## In-plane stress of MnCo4Ni3 (P-4m2) as a function of biaxial strain in the (100) plane

At what biaxial strain in the (100) plane is the in-plane stress of MnCo4Ni3 (P-4m2) equal to −4.42 GPa, within 0.40 GPa? MEAM calculations in LAMMPS 22 Jul 2025 give the answer. Runs are possible only at the following settings: -1.6, -0.8, +0.8 and +1.6 %.

At +1.6 % the result is 3.56 GPa. +0.8 % comes next, because more stretching needs more tensile stress and the value so far is too high. It gives 1.85 GPa. The last two results, joined by a straight line, hit the target at about −2.13 %. A run at −1.6 %, the nearest setting, gives −4.20 GPa. Close enough to the target. Search finished after three runs.

The table gives every run from this text in the order it was made.

```
strain (%)	in-plane stress (GPa)
1.6	3.56
0.8	1.85
-1.6	-4.20
```